The target is a mean nearest-neighbour distance of 2.1758 Å for Hf2WMo3N6 (P3m1), within 0.0006 Å. To find the pressure that gives it, runs with PBEsol in VASP 6.6.1 were made. Calculations can only be run at 0, 2, 4 and 6 GPa.

Starting at 0 GPa, the calculation yields 2.1835 Å. Because pressure usually brings the atoms closer together, a value that is too high calls for a move toward 2 GPa. The run there gives 2.1795 Å. Drawing a straight line through the last two results puts the target near 3.8 GPa, so the next run is at 4 GPa. It gives 2.1756 Å. With 2.1756 Å at 4 GPa, the target of 2.1758 Å is met after three runs.